Search among 10 crystals that contain nitrogen for a band gap of 0.49 eV, within 0.05 eV. Method: PBE in ABINIT 10.8.3, one candidate per run. The crystal structures were relaxed beforehand with PBEsol.

For each candidate the mean atomic mass is known in advance:

```
candidate,structure,mean atomic mass (u)
ScAlN2,P-3m1,25.0
HfN,zinc blende,96.2
YGaN2,P-3m1,46.7
HfNb2WN2,P4mm,96.0
Zr6HfTiN8,P2/m,55.4
Sc3GaN4,Pm,32.6
Hg2SiGeN4,P3m1,69.7
Ga2InN3,P-3m1,49.4
Ta2VN3,P-6,75.8
TiSiN2O,Cm,24.0
```

For crystals that contain nitrogen, earlier results indicate that band gaps mostly fall as mean atomic masses rise. Candidates are chosen accordingly. The search begins with Hg2SiGeN4, which gives 0.00 eV. The value is too low. Ga2InN3, with a lower mean atomic mass of 49.4 u, comes next and gives 0.51 eV. With a target of 0.49 eV, this crystal meets the criterion, and no further crystals are needed.